You want to know what pressure brings the effective hole mass of LuNbO4 (P-4m2) to 1.392 mₑ, give or take 0.020 mₑ. I find out with r2SCAN in VASP. I relaxed the crystal structures beforehand with PBE, a different method from the one behind these values. I can run the calculations at 0, 5, 10, 15 and 20 GPa and at no other settings.

The first result, at 0 GPa, is 1.560 mₑ. The first run was made at an extreme of the available settings, and the value obtained was too high. Only the settings on one side therefore remain, and 10 GPa is taken next. It gives 1.335 mₑ. The target sits between what 0 GPa and 10 GPa give. I run 5 GPa, between them, which gives 1.402 mₑ. This lies within the tolerance, so I stop the search.